Finding the share of In replaced by Al that gives Ga3InSe4 (P3m1) a target volume per atom

Which share of In replaced by Al brings the volume per atom of Ga3InSe4 (P3m1) to 24.8 Å³, within 0.1 Å³? Calculations with PBE+D3(BJ) in GPAW 26.7.0 can answer this. The available settings are limited to 0, 33.3, 66.7 and 100 %, so the answer has to be taken from among these.

At 0 %, the calculation gives 25.9 Å³. An extreme setting was used first, and the value it produced is too high. The remaining options are all on one side, so the next run is at 33.3 %, with the result 25.5 Å³.

A straight line through the last two runs reaches the target at about 92 %. The nearest available setting is 100 %, which gave 24.8 Å³. This lies within the tolerance, so the search ends here.